# Hf2NbMoN4 (P-6m2): biaxial strain in the (0001) plane needed for a given mean nearest-neighbour distance

The biaxial strain in the (0001) plane is sought at which the mean nearest-neighbour distance of Hf2NbMoN4 (P-6m2) comes to 2.205 Å, to within 0.001 Å. Runs use PBEsol with VASP. The answer is limited to the computed settings, which are -0.5, 0, +0.5 and +1 %.

At 0 %, the starting point, the result is 2.194 Å. The last result is too low. As stretching a crystal usually moves its atoms apart, the next candidate is +0.5 %, whose run gives 2.199 Å. The last two results, joined by a straight line, point to about +1.10 %. At +1 %, the nearest setting, the result is 2.204 Å. This satisfies the tolerance. No more settings are tried.